I go through 8 crystals of space group P6_3mc one by one, calculating the band gap with HSE06 in VASP 6.6.1, until one is within 0.2 eV of 5.6 eV. Structure relaxation was done earlier, with PBEsol. The mean atomic mass is already known for every candidate:

| candidate | mean atomic mass (u) |
|---|---|
| LiCoO2 | 24.5 |
| TiGeO4 | 30.7 |
| Zn2SeS | 60.4 |
| CaAuAs | 104.0 |
| TiSiO4 | 23.3 |
| Mg2TeS | 52.1 |
| CaGe2 | 61.8 |
| TiSnO4 | 38.4 |

My choice follows earlier results for crystals of space group P6_3mc, in which a higher mean atomic mass mostly came with a smaller band gap.

I begin with Mg2TeS and get 2.4 eV.

The result is too low. Next is LiCoO2, with a mean atomic mass of 24.5 u, which is lower. It gives 4.2 eV.

Below target, so I go to TiSiO4, with a lower mean atomic mass of 23.3 u, and get 5.8 eV.

This is the crystal I was looking for, and the search ends after three runs.